A target effective hole mass: choosing among sheets that contain tin

Which of 13 sheets that contain tin has an effective hole mass of 1.649 mₑ, within 0.060 mₑ? We calculate the effective hole mass for one candidate at a time, with r2SCAN+rVV10 in VASP 6.6.1. Earlier calculations give the band gap of each candidate:

| candidate | form | band gap (eV) |
|---|---|---|
| SnSe | 2 layers | 1.1 |
| PtSn2Se3S3 | 2 layers | 1.2 |
| Sn2SeS3 | single layer | 1.4 |
| SnPS3 | 3 layers | 1.7 |
| GeSnS3 | single layer | 2.2 |
| SnPbTe2 | single layer | 1.1 |
| GeSnSb4Te8 | single layer | 0.6 |
| ZnGeSn2O4 | single layer | 2.7 |
| NbSn2BiO6 | 2 layers | 2.0 |
| Ge5Sn3Se4S4 | single layer | 1.0 |
| SnBiSbTe4 | single layer | 0.9 |
| GeSn2Se3S3 | 2 layers | 0.7 |
| SnSb2Te2Se2 | single layer | 0.6 |

In earlier results for sheets that contain tin, the effective hole mass mostly rises with the band gap, so a larger band gap points to a larger effective hole mass. This guides our choice.

We start with SnPbTe2. Its effective hole mass comes out as 0.094 mₑ. Too low. We pick a crystal with a larger band gap, GeSnS3 (2.2 eV), and get 1.802 mₑ. A linear estimate from the last two results points to a band gap near 2.1 eV. The closest remaining candidate is NbSn2BiO6, at 2.0 eV, which gives 0.665 mₑ. The search ends here without a match. From the results so far and the search rule, the crystal we want should have a band gap between 2.0 eV and 2.2 eV, but none of the untried candidates falls in that range. The closest result was that of GeSnS3, at 1.802 mₑ.